### Identification of a crystal with the required maximum zone-centre phonon frequency without LO shift among crystals of three elements

Sought is the crystal among 10 crystals of three elements with a maximum zone-centre phonon frequency without LO shift of 216.99 cm⁻¹, within 10.00 cm⁻¹. The maximum zone-centre phonon frequency without LO shift is calculated one candidate at a time with r2SCAN in GPAW.

The table below lists the volume per atom of every candidate, as obtained in earlier calculations.

| candidate | structure | volume per atom (Å³) |
|---|---|---|
| Ga3AlAs4 | I-42m | 22.9 |
| Al2AsP | P3m1 | 21.7 |
| CdHg3Se4 | P-43m | 29.5 |
| Pb3Se2S | P-3m1 | 28.4 |
| NaZnP | half-Heusler | 18.7 |
| HfNiGe | half-Heusler | 16.4 |
| HgZnTe2 | R3m | 31.8 |
| Na3BiSe4 | I-43m | 26.8 |
| ZnCd2Te3 | Imm2 | 32.6 |
| Lu3TlC | Pm-3m | 21.4 |

The choice is guided by a trend seen in earlier results for crystals of three elements: as the volume per atom rises, the maximum zone-centre phonon frequency without LO shift mostly falls.

A maximum zone-centre phonon frequency without LO shift of 174.32 cm⁻¹ is obtained for CdHg3Se4, the first candidate. Since the value is too low, Na3BiSe4 is calculated next for its smaller volume per atom of 26.8 Å³. The result is 213.78 cm⁻¹. This matches 216.99 cm⁻¹ within the tolerance, so the search is concluded with this crystal.